## Searching crystals that contain oxygen for a wanted volume per atom

We have 11 crystals that contain oxygen to choose from. We want one with a volume per atom of 11.80 Å³, give or take 0.30 Å³. Each candidate is calculated in turn with PBE+U in VASP. We do not need to calculate the mean atomic mass. It is known for all candidates:

```
candidate,mean atomic mass (u)
Ti4Cr2Ag3O13 (C2/m),37.59
TbCo4Ni3O12 (Im-3),38.14
EuSc2O4 (Pnma),43.70
Rb2CoAs2O7 (P-42_1m),40.98
V2Ag2HgO7 (P-42_1m),52.52
Mn4TlNi3O12 (Im-3),39.61
LiCrOF3 (P2_1),21.99
CsMn2O3 (R-3m),48.46
Sr4MnFeO6 (Cc),46.44
Sr2LiMn3O6 (Fmmm),36.92
Ba3MnRh2O9 (P6_3/mmc),54.45
```

Earlier results give us a rule of thumb for crystals that contain oxygen. When the mean atomic mass is higher, the volume per atom is mostly larger too. This guides which candidate we try.

Our first calculation is for Sr4MnFeO6. It gives 15.93 Å³. That is too high. So next we pick a crystal with a lower mean atomic mass: Sr2LiMn3O6, at 36.92 u. It gives 13.45 Å³. This is too high, so we go to a crystal with a lower mean atomic mass. That is LiCrOF3, with 21.99 u. Its result is 11.85 Å³. The search is over after three runs: this crystal is the one we were looking for.